I looked for a crystal with a net spin moment per atom of 0.29 μB, within 0.02 μB, among 15 films that contain molybdenum, working through them one at a time with PBEsol in GPAW. For each candidate, the mean nearest-neighbour distance is known from earlier calculations. Here they are:

```json
[
  {"candidate": "CrMo2Sn6(0001)", "crystal structure": "–", "film": "7 Å, Mo at the surface", "mean nearest-neighbour distance (Å)": 2.80},
  {"candidate": "Fe7Mo2(001)", "crystal structure": "–", "film": "13 Å, Mo at the surface", "mean nearest-neighbour distance (Å)": 2.44},
  {"candidate": "Co3Mo(111)", "crystal structure": "Cu3Au type", "film": "8.2 Å", "mean nearest-neighbour distance (Å)": 2.41},
  {"candidate": "MnMo(010)", "crystal structure": "Cmmm", "film": "12.7 Å", "mean nearest-neighbour distance (Å)": 2.54},
  {"candidate": "NaMoF6(001)", "crystal structure": "Fm-3m", "film": "4.2 Å", "mean nearest-neighbour distance (Å)": 1.93},
  {"candidate": "VMo2Si5Ge(010)", "crystal structure": "Cm", "film": "6.8 Å", "mean nearest-neighbour distance (Å)": 2.54},
  {"candidate": "VWMo3C5(010)", "crystal structure": "–", "film": "14 Å, V at the surface", "mean nearest-neighbour distance (Å)": 2.12},
  {"candidate": "TaWMo3C5(010)", "crystal structure": "–", "film": "14 Å, Ta at the surface", "mean nearest-neighbour distance (Å)": 2.15},
  {"candidate": "Fe2MoB4(001)", "crystal structure": "Immm", "film": "18.8 Å", "mean nearest-neighbour distance (Å)": 1.94},
  {"candidate": "NbWMo3C5(010)", "crystal structure": "–", "film": "14 Å, Nb at the surface", "mean nearest-neighbour distance (Å)": 2.15},
  {"candidate": "Ni3Mo2Si4(111)", "crystal structure": "–", "film": "9 Å, Mo at the surface", "mean nearest-neighbour distance (Å)": 2.31},
  {"candidate": "CoMoSi(110)", "crystal structure": "half-Heusler", "film": "9.7 Å", "mean nearest-neighbour distance (Å)": 2.31},
  {"candidate": "Co5Mo4Si6(110)", "crystal structure": "–", "film": "9 Å, Mo at the surface", "mean nearest-neighbour distance (Å)": 2.30},
  {"candidate": "FeMoSi2(001)", "crystal structure": "P2_1", "film": "4.7 Å", "mean nearest-neighbour distance (Å)": 2.40},
  {"candidate": "Fe2Mo7(111)", "crystal structure": "–", "film": "8 Å, Fe at the surface", "mean nearest-neighbour distance (Å)": 2.50}
]
```

For films that contain molybdenum, earlier results show the mean nearest-neighbour distance and net spin moment per atom mostly rise together: where the mean nearest-neighbour distance is larger, the net spin moment per atom is mostly larger as well. That guided the choice. The first candidate was NaMoF6(001), with a net spin moment per atom of 0.12 μB. Since the result was below the target, I moved to Fe2MoB4(001), with a larger mean nearest-neighbour distance of 1.94 Å, and got 0.28 μB. That makes this crystal the one being looked for, and the search stops here.